At which thickness of a film with (11-20) faces does the density of states near the Fermi level of CoPdO2 (R-3m) come to 0.55 states/eV per atom, within a tolerance of 0.01 states/eV per atom? This is established through calculations with PBE using SIESTA. Structural relaxation preceded these calculations and was performed with PBEsol. Only the settings 4.2, 5.6, 7 and 8.4 Å are accessible to calculation.

At 8.4 Å, the first run produces a value of 0.52 states/eV per atom. A result below the target at the outermost setting leaves only one direction open for the search. The calculation proceeds to 7 Å, which gives 0.55 states/eV per atom. This agrees with the target within the tolerance, so no further calculation is required.